**Worked exercise: searching crystals of space group C2/m for a given band gap**

The task is to find, among 13 crystals of space group C2/m, a crystal with a band gap of 6.366 eV, within 0.200 eV. The band gap is computed for one candidate after another, using HSE06@PBE in GPAW 26.7.0. Before these calculations, all structures had been relaxed with PBEsol.

For all candidates, the mean atomic mass is known in advance. The values are as follows.

```
candidate,mean atomic mass (u)
Li2HfO3,40
Zn2Al2GaInO8,36
Hg6Si2O7,91
Mg3SbAs,54
NaLi3C2O6,14
Hf4SiGeN8,66
Rb2LuYMg8Sb8,80
Cd4SiSnO8,52
Na3LuY2S6,51
Hf2Ge3O10,49
KHgO,85
BaSr3F8,46
LuGaO3,59
```

Earlier results give us a guide for crystals of space group C2/m. In them, the mean atomic mass and the band gap mostly move in opposite directions. So a higher mean atomic mass points to a smaller band gap.

The first candidate is Hf2Ge3O10. Its band gap comes out as 3.156 eV. Too low. Next comes NaLi3C2O6, with a lower mean atomic mass of 14 u. It yields 6.175 eV. This lies within the tolerance. The search therefore stops at this crystal.